Which of 10 crystals that contain aluminium had a formation energy of -0.24 eV/atom, within 0.05 eV/atom? To find out, we calculated the formation energy of one candidate at a time, using PET-OMAD-S+D3(BJ) in UPET 0.3.1.

We already had the mean atomic mass of all candidates, as shown in the table below.

```
candidate           mean atomic mass (u)
Sc2AlInN4 (C2/m)                   35.97
Al2CS (R3m)                        24.51
AlGa3In2As6 (P31m)                 76.28
YAl2GaN4 (P-42m)                   33.58
Al2Ga4P5N (C2)                     41.81
Al4SbAsP2 (Cm)                     45.82
AlInAsP (Pm)                       61.92
AlGaIn4As6 (P3m1)                  83.79
AlCuTe2 (I-42d)                    86.43
ScAlN2 (P4/mmm)                    24.99
```

From earlier results we knew that, for crystals that contain aluminium, the formation energy mostly rose with the mean atomic mass. So when we needed a higher formation energy, we looked at candidates with a higher mean atomic mass.

1. The first candidate was Sc2AlInN4, and its formation energy came out as -1.39 eV/atom.
2. We were below the target. Following the rule of thumb, we tried AlCuTe2, whose mean atomic mass of 86.43 u is higher. The result was -0.18 eV/atom.
3. A straight line through the last two results put the target at a mean atomic mass of about 83.93 u. Of the candidates left, AlGaIn4As6 came nearest (83.79 u), and it gave -0.16 eV/atom.
4. The calculation for AlGaIn4As6 moved away from the target. This went against the rule of thumb, so the mean atomic mass did not tell the whole story. The search continued. Since the value was too high, the next candidate needed a lower mean atomic mass. We took AlGa3In2As6 (76.28 u), which gave -0.22 eV/atom.

The value lay within the tolerance, so this crystal was the one, and the search was complete after four runs.